To find a crystal among 13 crystals of space group P3m1 that contain nitrogen with a band gap of 3.38 eV, within 0.10 eV, the candidates were calculated one by one with r2SCAN, using the unnamed code. Before these calculations, the structures had been relaxed using PBEsol. Each candidate's mean atomic mass was available in advance and is shown in the table below.

```
candidate       mean atomic mass (u)
AlGa2In3N6                      49.6
MgGePN                          35.5
ZrVCN                           42.0
Ta2NbVN4                        70.2
Hf3CrMo2N6                      72.0
AlGa2BN4                        29.2
Al2Ga4In6As9N3                  72.4
AlGaInN3                        42.3
Zr3VMo2N6                       50.0
TiMo3C3N                        48.2
GaAlN2                          31.2
Ga2InBN4                        40.1
ScInN2                          46.9
```

For crystals of space group P3m1 that contain nitrogen, a higher mean atomic mass had mostly coincided with a smaller band gap in earlier results, so candidates were selected with this in mind.

For the first candidate, Ga2InBN4, the calculation gave a band gap of 1.19 eV. The result was too low. A candidate with a lower mean atomic mass was therefore chosen, GaAlN2 at 31.2 u, and it gave 3.21 eV. Based on a linear estimate from the last two results, the target corresponded to a mean atomic mass of about 30.5 u. Next came AlGa2BN4, the nearest remaining candidate (29.2 u), which gave 3.35 eV. This was the crystal that had been sought, and the search ended there.